Biaxial strain in its plane and the mean nearest-neighbour distance of PtSnS4 (single layer)

At which biaxial strain in its plane does the mean nearest-neighbour distance of PtSnS4 (single layer) reach 2.443 Å, within 0.001 Å? Calculations with PBE in GPAW answer this. We can compute results at 0, +0.5, +1 and +2 %, and at no other setting.

At 0 %, the first run yields 2.440 Å. A value that is too low calls for a change of setting. Since stretching a crystal usually moves its atoms apart, the change went toward +0.5 %. This gave 2.443 Å. The value falls within the tolerance. The search took two runs in all.